The aim here is to find the share of K replaced by Na at which KH (rock salt) has a Debye temperature of 516.5 K, within 10.0 K, using PBEsol calculations in Quantum ESPRESSO. No intermediate settings are available, as runs are limited to 0, 25, 50, 75 and 100 %.

We start at 75 %, which gives 437.1 K.

The result falls short of the target. To establish the direction, a further run is made at 50 %, returning 387.1 K.

Since the result moved away from the target, 100 %, on the opposite side, is tried next and gives 513.3 K.

With this value inside the tolerance, the workflow finishes.